### Finding a target mean nearest-neighbour distance among crystals that contain lanthanum

The question is which of 13 crystals that contain lanthanum has a mean nearest-neighbour distance of 2.173 Å, within 0.040 Å. We calculate the mean nearest-neighbour distance one candidate at a time with PET-OMat-S in UPET. The mean atomic mass of each candidate is already known and is listed below.

\begin{tabular}{lrr}
\hline
candidate & structure & mean atomic mass (u) \\
\hline
LaY2 & P-6m2 & 106 \\
La2MnCoO6 & Fm-3m & 49 \\
LaY3O6 & Cm & 50 \\
La2Ga8Co & P4/mmm & 81 \\
LiLaNb2O7 & I-4m2 & 40 \\
LaCeFe2Si2 & P4mm & 74 \\
LaYAu2Bi4 & P4mm & 182 \\
La4NiPdO8 & C2/m & 61 \\
La2ZnPt & P4/mmm & 135 \\
LaYRu6Sn4 & P6/mmm & 109 \\
Ba2LaVO6 & I4/m & 56 \\
Ca2LiLaTi4O12 & I4/mmm & 30 \\
La2ZnRh & P4/mmm & 112 \\
\hline
\end{tabular}

For crystals that contain lanthanum, earlier results point to a trend: the mean atomic mass and the mean nearest-neighbour distance mostly rise together. So a higher mean atomic mass suggests a larger mean nearest-neighbour distance, and we pick accordingly.

For the first candidate, LaCeFe2Si2, the mean nearest-neighbour distance is 2.536 Å.

Too high. Next is LiLaNb2O7, whose mean atomic mass is lower at 40 u, and it gives 2.041 Å.

The straight line through the two most recent results hits the target at about 49 u in mean atomic mass. Nearest remaining is La2MnCoO6, at 49 u, giving 2.081 Å.

Too low. Next is Ba2LaVO6, whose mean atomic mass is higher at 56 u, and it gives 2.155 Å.

So this is the one, and the search ends here.